# Search over pressure for a chosen band gap of Mg3ZnO4 (Pm-3m)

At which pressure does the band gap of Mg3ZnO4 (Pm-3m) reach 2.426 eV, within 0.030 eV? I answer this with PBEsol calculations in VASP 6.6.1. The available settings are 0, 5, 10, 15 and 20 GPa. I cannot run the calculation at any other value.

The run at 0 GPa comes first and gives 2.195 eV. Because the first run, at the end of the range, gave a value that was too low, I could only move in one direction. I chose 5 GPa and obtained 2.346 eV. The last step went the right way but not far enough, so I run further on at 10 GPa. It gives 2.486 eV. No setting meets the target. Settings 5 GPa and 10 GPa are neighbours, and 2.426 eV falls between their results, yet both miss by more than the tolerance. I report 10 GPa as the closest, at 2.486 eV, and note that linear interpolation puts the target near 7.9 GPa.